Of 9 crystals of space group R-3 that contain selenium, which reaches a density of 4.94 g/cm³, within 0.10 g/cm³? Calculations with PET-OMAD-S in UPET answer this, one candidate at a time.

The candidates and their known mean atomic mass are as follows.

| candidate | mean atomic mass (u) |
|---|---|
| AlInSe3 | 75.74 |
| Li2NbSbSe6 | 70.24 |
| Mo6SbSe8 | 88.62 |
| Li2TaNbSe6 | 76.16 |
| MgTiSe3 | 61.82 |
| MgGeSe3 | 66.77 |
| Rh3Se8 | 85.50 |
| LiW6Se8 | 116.12 |
| Sb3Se8 | 90.64 |

The choice is guided by earlier results for crystals of space group R-3 that contain selenium: a higher mean atomic mass usually comes with a higher density.

For Li2NbSbSe6, the first candidate, the density is 5.40 g/cm³. This is too high, so the next candidate has a lower mean atomic mass: MgGeSe3, with 66.77 u. It gives 5.00 g/cm³. The result is within the tolerance. This crystal is the one sought, found after two runs.